Which strain along [1-100] under uniaxial stress gives AlBPN (P3m1) a volume per atom of 11.35 Å³, within 0.01 Å³? Runs with PBEsol in ABINIT are carried out until this is settled. Runs are available at -1.5, -1, -0.5 and 0 % and at no other settings.

Starting at 0 %, the value comes out as 11.43 Å³.
The value obtained so far is too high. Since stretching a crystal usually gives it more volume, the next run uses -0.5 %, which gives 11.39 Å³.
The last two runs suggest, by a linear estimate, a setting of about -1.00 %. The closest one available is -1 %, and it yields 11.35 Å³.
This agrees with the target of 11.35 Å³ within the tolerance, which concludes the search after three runs.

All of the runs discussed so far are collected in the following table, in the order of execution.

| strain (%) | volume per atom (Å³) |
|---|---|
| 0 | 11.43 |
| -0.5 | 11.39 |
| -1 | 11.35 |